This section determines the biaxial strain in its plane at which GaInSe2 (single layer) has a minimum direct gap of 1.292 eV, to within 0.030 eV, using PBEsol calculations in VASP 6.6.1. I could run the calculations only at the following settings: 0, +1, +2 and +3 %.

The starting point was 0 %, where the value came out as 1.871 eV. Since the first result, taken at the outermost setting, was too high, only one direction was left to explore. The next run used +2 % and returned 1.485 eV.

According to a linear estimate, the target lies at about +3.0 %. The run at +3 %, as close to this as the settings allow, gave 1.310 eV. This falls within the tolerance, and the search was complete.

The runs described above are listed below in the order in which I carried them out.

```
strain (%)  minimum direct gap (eV)
0                             1.871
2                             1.485
3                             1.310
```